PBE calculations in Quantum ESPRESSO, one candidate at a time, seek a band gap of 3.30 eV (within 0.10 eV) among 13 crystals that contain aluminium. Values of formation energy for the candidates, taken from earlier calculations:

| candidate | structure | formation energy (eV/atom) |
|---|---|---|
| Al2CuRh | Heusler | -0.6181 |
| Mg2Al3GaO8 | C2/m | -2.6911 |
| LuScAl2O6 | I-42m | -3.1525 |
| AlGaIn4As2P4 | Cm | -0.2993 |
| TiAl2 | I4_1/amd | -0.4380 |
| TiAl3 | Cu3Au type | -0.3755 |
| AlGa2In3AsP5 | P1 | -0.3356 |
| AlTlCl4 | I4/mcm | -1.3004 |
| Ti3Al2Ga | P2/m | -0.4323 |
| AlAuO3 | C2/c | -1.2918 |
| AlAs | zinc blende | -0.4900 |
| Ti6AlSiC4 | P-6m2 | -0.8549 |
| ZrHfAl4C5 | R3m | -0.4407 |

The choice is guided by earlier results for crystals that contain aluminium: where the formation energy is higher, the band gap is mostly smaller. Mg2Al3GaO8 comes first and gives 3.82 eV. Too high, hence a higher formation energy. AlTlCl4, at -1.3004 eV/atom, gives 3.62 eV. The result is too high, so Ti6AlSiC4 follows, with a higher formation energy of -0.8549 eV/atom. It yields 0.00 eV. A straight line through the last two points calls for a formation energy of about -1.2610 eV/atom. AlAuO3, whose formation energy is -1.2918 eV/atom, comes nearest and gives 1.43 eV. Formation energy of the wanted crystal, as inferred from the results and the search rule: between -1.3004 eV/atom and -1.2918 eV/atom. No untried candidate lies in this range, so the search stops here. The closest value, 3.62 eV, belongs to AlTlCl4.